Calculations with r2SCAN+D3(BJ) in GPAW 26.7.0 serve to determine the strain along [1-100] under uniaxial stress at which P (R-3m) reaches a uniaxial stress of 1.262 GPa, within 0.100 GPa. Calculations can be carried out only at the following settings: -1, -0.5, +0.5 and +1 %.

The search starts at -1 %, which gives -1.594 GPa. Because more stretching needs more tensile stress, a value that is too low indicates which side to search next. The choice is +0.5 %, giving 0.652 GPa. The last two runs, joined by a straight line, put the target near +0.91 %. +1 % is the closest available setting and gives 1.313 GPa. Here the result falls within the tolerance, which concludes the search.

All runs described above are listed below in the order in which they were made.

| strain (%) | uniaxial stress (GPa) |
|---|---|
| -1 | -1.594 |
| 0.5 | 0.652 |
| 1 | 1.313 |